We look for a crystal with an ionisation energy of 6.2 eV, give or take 0.1 eV, among 11 films with (100) faces. The calculations use rev-vdW-DF2 in CP2K 2026.2 and are done for one candidate at a time. These calculations start from structures that had already been relaxed with PBEsol.

We start from known values. The band gap of each candidate has been calculated before, and the table shows the results.

| candidate | crystal structure | film | band gap (eV) |
|---|---|---|---|
| Sc3In2N5(100) | C2/m | 14.0 Å | 0.17 |
| BaCu2PbO3(100) | – | 13 Å, Pb at the surface | 1.05 |
| SiGe(100) | Iba2 | 6.8 Å, H-capped | 0.61 |
| ZrHfO4(100) | Pmmn | 7.1 Å | 3.49 |
| Cd5TeSe2S2(100) | Imm2 | 6.4 Å | 1.58 |
| ZnSb2O6(100) | P4_2/mnm | 4.7 Å | 1.57 |
| BaSrCu2O3(100) | – | 13 Å, Sr at the surface | 1.64 |
| HfO2(100) | P4_2/nmc | 3.6 Å | 3.92 |
| GaInS2(100) | Pmn2_1 | 3.8 Å | 1.19 |
| SrTiO3(100) | I4/mcm | 8.2 Å | 2.45 |
| MgScSe2I(100) | I-4m2 | 8.5 Å | 0.75 |

Among films with (100) faces, a larger band gap mostly goes with a higher ionisation energy, according to earlier results. This helps us choose the next candidate. The first candidate is MgScSe2I(100), and its ionisation energy comes out as 5.3 eV. The result is below the target. The next candidate should have a larger band gap, so we take BaSrCu2O3(100) (1.64 eV) and obtain 4.1 eV. The value for BaSrCu2O3(100) is further from the target than before. This shows that the band gap alone does not fix the result, and the search continues. Since the value is too low, we look for a larger band gap. ZrHfO4(100), at 3.49 eV, gives 6.1 eV. This is the crystal we were looking for, so the search ends after three runs.